Which of these 12 films that contain arsenic has an electron affinity of 4.03 eV, within 0.04 eV? The electron affinity is calculated with LDA in VASP, one candidate at a time. Each crystal structure had first been relaxed with PBE, and these calculations build on that. Earlier calculations already give the band gap for every candidate, as listed here.

```
candidate           crystal structure                     film  band gap (eV)
Ga2AsN(11-20)                     R3m                    7.3 Å          0.441
AlIn2As3(11-20)                  P3m1                    8.5 Å          0.980
GaAs(110)                 zinc blende                    4.1 Å          1.380
InAs(10-10)                  wurtzite                   15.1 Å          0.250
CaAl2GaAs(11-20)                 P3m1                    4.2 Å          0.640
Mg2Sn2As3(11-20)                  R3m                    8.1 Å          0.384
GaInSbAs(11-20)                  P3m1                    8.7 Å          0.829
CaMg2BiAs(11-20)                    –  10 Å, As at the surface          0.590
Al3Ga2SbAs4(11-20)                R3m                    8.3 Å          0.924
AlGaSbAs(11-20)                  P3m1                    8.5 Å          1.046
AlAs(110)                 zinc blende                    4.1 Å          1.874
Y4CdAs4S(11-20)                   R3m                    9.0 Å          1.067
```

For films that contain arsenic, earlier results point to a simple pattern: the band gap and the electron affinity tend to move in opposite directions. A larger band gap mostly means a smaller electron affinity, and the choice follows from that.

1. Starting with AlIn2As3(11-20), the calculation gives 4.30 eV.
2. That is above the target. Next comes GaAs(110), with a larger band gap of 1.380 eV, and it gives 4.06 eV.

That is close enough to 4.03 eV, which makes this the crystal the search was after.